What biaxial strain in the (11-20) plane brings the Fermi velocity of NbB2 (P6/mmm) to 8.21 ×10⁵ m/s? We accept anything within 0.03 ×10⁵ m/s and find it with r2SCAN calculations in the unnamed code. The settings we can run are -1, 0, +1 and +2 %, and those are the only ones available to us.

We begin at 0 %, which gives 8.42 ×10⁵ m/s. That is too high, and from one run we can't tell which way to go. So we try -1 % as well, which gives 8.55 ×10⁵ m/s.

Putting a straight line through the last two results puts the target at roughly +1.6 %. The closest setting is +2 %, and there we get 8.13 ×10⁵ m/s. The linear estimate from the last two runs is about +1.4 %. We take +1 %, the nearest setting we have, which gives 8.26 ×10⁵ m/s. The settings +1 % and +2 % are next to each other, and the target of 8.21 ×10⁵ m/s falls between their results. Neither is close enough. The better of the two is +1 %, giving 8.26 ×10⁵ m/s. If we join the two results with a straight line, it reaches the target at about +1.4 %.